Density of TaRuS4 (P2_1/c) as a function of pressure

Using PBE in CP2K 2026.2, runs at several settings of the pressure are made until the density of TaRuS4 (P2_1/c) lies within 0.03 g/cm³ of 6.64 g/cm³. Calculations are available only at 0, 5, 10 and 15 GPa.

At 15 GPa, the first run yields 7.30 g/cm³. So far the value is too high. The next setting, 10 GPa, is chosen on the side indicated by the fact that pressure raises the density, and it gives 7.10 g/cm³. A linear estimate from the last two runs places the target near -1.5 GPa. The closest setting that can be run is 0 GPa, and it gives 6.66 g/cm³. This run is within the tolerance, and the search concludes after three runs.